Finding the share of S replaced by Se at which HgS (zinc blende) reaches a chosen lattice parameter a

Calculations with PBEsol in Quantum ESPRESSO 7.5 are used to find out which share of S replaced by Se brings the lattice parameter a of HgS (zinc blende) to 5.9414 Å, to within 0.0100 Å. Only a fixed set of settings is available for the runs, namely 0, 25, 50, 75 and 100 %.

The value at 0 %, the first setting tried, is 5.8834 Å. Since the first result was too low and it came from the setting at the very end of the range, the search had to move in the only direction left. This led to 50 %, which gave 6.0106 Å. A linear estimate from the last two runs gives about 23 %. The next run is therefore made at 25 %, the nearest available setting, and gives 5.9475 Å. Since this lies within the tolerance, no further runs are needed.

The table below lists all the runs described above, in the order in which they were made.

```
share replaced (%)   a (Å)
0                   5.8834
50                  6.0106
25                  5.9475
```